We look among 10 crystals that contain silver for an effective electron mass of 0.081 mₑ, within 0.010 mₑ. The effective electron mass is computed for a single candidate at a time, using r2SCAN in GPAW 26.7.0. The atom positions and cell shapes come from an earlier relaxation with PBEsol.

Earlier calculations give the minimum direct gap of each candidate. The table lists them.

```
candidate   structure  minimum direct gap (eV)
GaCd2AgTe4      I-42m                      1.0
GaAgTe2         I-42d                      0.8
Ca2GaAgTe4      I-42m                      1.7
RbAgCl2         P-3m1                      3.2
AlGaAg2S4         I-4                      2.0
AgPN2           I-42d                      3.1
RbAgBr2         P-3m1                      2.9
Ga2AgAuS4      P222_1                      0.9
AlAgAs2P2          C2                      1.5
ScAgO2       I4_1/amd                      2.5
```

For crystals that contain silver, earlier results point one way. When the minimum direct gap is larger, the effective electron mass is mostly larger too. That helps decide which candidate to try.

The first candidate is AlAgAs2P2. Its effective electron mass comes out at 0.253 mₑ. The result is above the target. We turn to a crystal with a smaller minimum direct gap: GaAgTe2, at 0.8 eV. Its result is 0.076 mₑ. That matches the target of 0.081 mₑ. The search ends here, after two runs.